Setting the strain normal to the plane of Ti6AlNi (Pm-3) by varying the biaxial strain in the (001) plane

For Ti6AlNi (Pm-3), we look for the biaxial strain in the (001) plane that brings the strain normal to the plane to −0.46 %, within 0.09 %. The runs are done with PBEsol in the unnamed code. Runs can only be done at -1, -0.5, +0.5 and +1 %. Nothing in between is available.

We start at −0.5 % and obtain 0.43 %. So far the result is too high. It is known that a crystal that is stretched in a plane usually gets thinner across it. This points to +0.5 % as the next setting, and it gives −0.43 %. The target of −0.46 % is met within the tolerance, and the search finishes after two runs.